Setting the effective electron mass of BaTiO3 (R3m) by varying the strain along [0001] under uniaxial stress

The target is an effective electron mass of 0.91 mₑ for BaTiO3 (R3m), with a tolerance of 0.02 mₑ. The setting to be varied is the strain along [0001] under uniaxial stress. All runs use revPBE in SIESTA 5.4.2. The crystal structures had been relaxed beforehand with PBEsol. Runs are possible at -1.5, 0, +1.5 and +3 %, and at no other setting.

The first run, at 0 %, gives 0.95 mₑ. The value is too high, but one run gives no direction. A further run at +1.5 % is needed. It yields 1.09 mₑ. The result moved further from the target. The next setting, -1.5 %, lies on the other side. There the value is 0.90 mₑ. At -1.5 %, the result of 0.90 mₑ is acceptable. The search is complete.